**The Young's modulus of crystals of space group P-4m2 that contain germanium: a search for a given value**

Which of 8 crystals of space group P-4m2 that contain germanium has a Young's modulus of 176 GPa, within 5 GPa, is examined here with PET-OMat-S in UPET, the Young's modulus being calculated for one candidate at a time.

Earlier calculations provide the formation energy for each candidate, as summarized below.

```
candidate   formation energy (eV/atom)
SiGe2Pb                          0.217
HfGe2Sn                          0.270
VGeSnC                           0.552
Si14GeSn                         0.041
Si14GeC                          0.073
Fe4Co2SiGe                      −0.268
SiGe2Sn                          0.076
SiGe3                            0.017
```

For crystals of space group P-4m2 that contain germanium, it is known from earlier results that the Young's modulus is mostly lower where the formation energy is higher. This relation served as a guide in the search. The first candidate is SiGe2Pb, for which a Young's modulus of 63 GPa is obtained. To raise the result, a crystal with a lower formation energy is selected: Fe4Co2SiGe (−0.268 eV/atom). Its calculation yields 242 GPa. A linear estimate from the two most recent results suggests a formation energy of roughly −0.089 eV/atom. The closest candidate left is SiGe3, at 0.017 eV/atom, which yields 116 GPa. No further crystal was identified. From the results obtained so far and the rule used to guide the search, the desired crystal is expected to have a formation energy between −0.268 eV/atom and 0.017 eV/atom, yet none of the remaining candidates falls in this interval. The closest value was found for SiGe3, at 116 GPa.